At which strain along [001] under uniaxial stress does the density of WMo5 (P4/mmm) reach 12.114 g/cm³, within 0.007 g/cm³? We answer this with LDA calculations in SIESTA. Keep in mind that runs can be done at -2.4, -1.6, -0.8 and 0 % and nowhere in between.

A first run at 0 % gives 12.068 g/cm³. The current value is too low. Since stretching a crystal usually lowers its density, we choose −1.6 %, and the result is 12.156 g/cm³.

From the last two runs, a linear estimate puts the target at about −0.84 %. At −0.8 %, the nearest available setting, the result is 12.110 g/cm³. This meets the target of 12.114 g/cm³: −0.8 % gives 12.110 g/cm³, and the search ends after three runs.